**Picking a candidate from crystals that contain scandium with a given formation energy**

To find which of 13 crystals that contain scandium has a formation energy of −2.2798 eV/atom within 0.0800 eV/atom, I calculated the formation energy for one candidate at a time with LDA in Quantum ESPRESSO.

The volume per atom of every candidate is available from previous calculations, listed below.

\begin{tabular}{lr}
\hline
candidate & volume per atom (Å³) \\
\hline
LaYSc2O6 (Cm) & 12.650 \\
YSc2N3 (I4/mmm) & 12.002 \\
ScTi3N4 (Pm-3m) & 9.470 \\
ScAlCu2O4 (P-3m1) & 10.886 \\
Sc3PbS4 (Pm-3m) & 18.757 \\
ScIn5N6 (P31m) & 14.806 \\
YScIn2N4 (P2/m) & 12.300 \\
ScAlN2 (Cm) & 11.179 \\
ScAlN2 (P-6m2) & 11.286 \\
LaSc3B (Pm-3m) & 21.316 \\
Sc3PbB (Pm-3m) & 19.166 \\
ScInN2 (P4/mmm) & 11.577 \\
YSc5N6 (P-3m1) & 11.353 \\
\hline
\end{tabular}

What helps in picking candidates is that, for crystals that contain scandium, earlier results mostly pair a larger volume per atom with a higher formation energy. The first candidate is ScIn5N6, and its formation energy comes out at −0.5029 eV/atom. Too high. A smaller volume per atom should help, so ScTi3N4 is next, with a volume per atom of 9.470 Å³, and it gives −2.2062 eV/atom. So this crystal is the one, found after two runs.